The aim here is to find the uniaxial strain along z at which the energy above the undeformed crystal of ZnO (wurtzite) equals 1.3 meV/atom to within 0.3 meV/atom. The calculations use PBE as implemented in the unnamed plane-wave code. Calculations are available only at +0.6, +1.2, +1.8, +2.4 and +3 %.

A first calculation at +1.8 % yields 2.5 meV/atom. It is known that the energy rises as the crystal is deformed further. Given a result that is too high, the search continued with +1.2 %, which gave 1.1 meV/atom. This satisfies the tolerance around the target 1.3 meV/atom, and the search concludes after two runs.